## Which of the point defects in crystals that contain arsenic has the wanted maximum gap near the Fermi level

The target is a maximum gap near the Fermi level of 0.574 eV, within 0.030 eV, among 13 point defects in crystals that contain arsenic. Each candidate's maximum gap near the Fermi level is calculated in turn with PBEsol in GPAW. Below is the change in volume per atom of each candidate, taken from earlier calculations.

```json
[
  {"candidate": "AlAs", "crystal structure": "zinc blende", "defect": "12.5% Sn", "change in volume (%)": 2.81},
  {"candidate": "Al3Ga2InAs6", "crystal structure": "Cm", "defect": "Sn-doped, cell of 24 atoms", "change in volume (%)": 2.54},
  {"candidate": "Tl3AsS3", "crystal structure": "R3m", "defect": "P-doped, +1.6% biaxial strain in the (0001) plane, cell of 28 atoms", "change in volume (%)": -0.81},
  {"candidate": "GaAlAs2", "crystal structure": "Cm", "defect": "12.5% Se, −0.8% biaxial strain in the (100) plane", "change in volume (%)": 0.71},
  {"candidate": "K2GeAs2", "crystal structure": "Ibam", "defect": "25% Se", "change in volume (%)": 0.15},
  {"candidate": "Al2AsP", "crystal structure": "R3m", "defect": "Zn-doped, +4.5% biaxial strain in the (0001) plane, cell of 28 atoms", "change in volume (%)": -0.73},
  {"candidate": "Al4As3P", "crystal structure": "Pmm2", "defect": "C-doped, −2.4% biaxial strain in the (001) plane, cell of 32 atoms", "change in volume (%)": -2.12},
  {"candidate": "Al2InAsP2", "crystal structure": "P3m1", "defect": "Ge-doped, cell of 24 atoms", "change in volume (%)": 0.98},
  {"candidate": "AlGa2As3", "crystal structure": "Imm2", "defect": "Ge-doped, −1% biaxial strain in the (001) plane, cell of 30 atoms", "change in volume (%)": 0.29},
  {"candidate": "In4AsP3", "crystal structure": "I-42m", "defect": "Te-doped, cell of 32 atoms", "change in volume (%)": 2.98},
  {"candidate": "Al2In2AsP3", "crystal structure": "Pm", "defect": "Se-doped, cell of 32 atoms", "change in volume (%)": 0.42},
  {"candidate": "Al2Ga2SbAs3", "crystal structure": "Pmm2", "defect": "Se-doped, cell of 32 atoms", "change in volume (%)": -0.37},
  {"candidate": "AlInAs2", "crystal structure": "R3m", "defect": "Se-doped, cell of 32 atoms", "change in volume (%)": 0.86}
]
```

The choice of candidates rests on earlier results for point defects in crystals that contain arsenic: those with a larger change in volume per atom mostly have a smaller maximum gap near the Fermi level.

1. For Se-doped AlInAs2, the first candidate, the result is 0.268 eV.
2. Below the target. P-doped Tl3AsS3 has a smaller change in volume per atom, −0.81 %, and gives 0.697 eV.
3. A straight line through the last two results puts the target at a change in volume per atom of about −0.33 %. Of those left, Se-doped Al2Ga2SbAs3 comes nearest (−0.37 %), and it gives 0.581 eV.

Se-doped Al2Ga2SbAs3 gives 0.581 eV, which meets the target. The search took three runs.